The task is to find the pressure at which the density of FeW (Cmmm) reaches 15.42 g/cm³, within 0.04 g/cm³. Calculations with PBEsol in VASP answer it. The search is limited to 0, 5, 10 and 15 GPa. Runs cannot be made at any other setting.

At 0 GPa, the first calculation gives 14.90 g/cm³. The value so far is too low. It is known that pressure raises the density. The next setting is therefore 10 GPa. It gives 15.44 g/cm³. The result meets the target of 15.42 g/cm³ within the tolerance. The search stops after two runs.